We want the pressure that brings the mean nearest-neighbour distance of Al4Ni (C2/m) to 2.511 Å, to within 0.002 Å. Calculations with PET-OMat-S in UPET are used to find it. In this workflow the setting can take the values 0, 5, 10 and 15 GPa and nothing in between.

A first run at 0 GPa yields 2.546 Å. The next run uses 5 GPa. It was chosen because the value so far is too high and because pressure usually brings the atoms closer together. The result is 2.527 Å. A linear estimate based on the last two runs points to about 9.2 GPa. At 10 GPa, the closest setting available, we obtain 2.511 Å. The result is within the tolerance, which ends the search.